## Looking through crystals of space group I4/mmm for the right density of states near the Fermi level

The aim here is to find, among 8 crystals of space group I4/mmm, one with a density of states near the Fermi level of 0.32 states/eV per atom to within 0.01 states/eV per atom. Each candidate gets its own LDA (VWN)+SOC calculation in FLEUR MaX-R8.1, one after the other. Before these calculations, we relaxed all structures with PBEsol.

Each candidate's mean atomic mass is known in advance, and the list is below.

```
candidate  mean atomic mass (u)
In                       114.82
Au2Pd                    166.79
Au2Sn                    170.88
Al2Cu                     39.17
Al3Ru2                    56.62
InAu2                    169.59
AgAu2                    167.27
Al2Mo                     49.97
```

Among crystals of space group I4/mmm, a higher mean atomic mass has mostly gone with a lower density of states near the Fermi level in earlier results, so that is our guide here. The first candidate is In, and it gives 0.47 states/eV per atom. That is too high, so we moved to a crystal with a higher mean atomic mass: Au2Pd, at 166.79 u. It gives 0.31 states/eV per atom. This crystal meets the target of 0.32 states/eV per atom, which completes the search.